The question is which of 11 crystals of three elements reaches a minimum direct gap of 1.98 eV to within 0.10 eV. Candidates are calculated one after another with B3PW91 in PySCF. The crystal structures had been relaxed beforehand with PBE+D3(BJ).

Known mean atomic mass of the candidates:

```
candidate       mean atomic mass (u)
SiPbCl6 (C2)                      56
ZrSeS (P3m1)                      67
SnSeS (P6_3mc)                    77
SiPbBr6 (C2)                      89
In2Se2S (P3m1)                    84
WSeS (P6_3mc)                     98
Cd2AsI (P3m1)                    107
WMoSe4 (P-6m2)                    99
AlB3N4 (Pmm2)                     14
LaAlTe3 (P3m1)                   110
SiPbI6 (C2)                      125
```

The choice is guided by earlier results for crystals of three elements: in most of them, a higher mean atomic mass is accompanied by a smaller minimum direct gap.

The calculation of SiPbBr6, as first candidate, yields 3.52 eV.

Since the value lies above the target, SiPbI6 is chosen for its higher mean atomic mass of 125 u. Its result is 1.93 eV.

The crystal sought has thus been found, and the search is complete.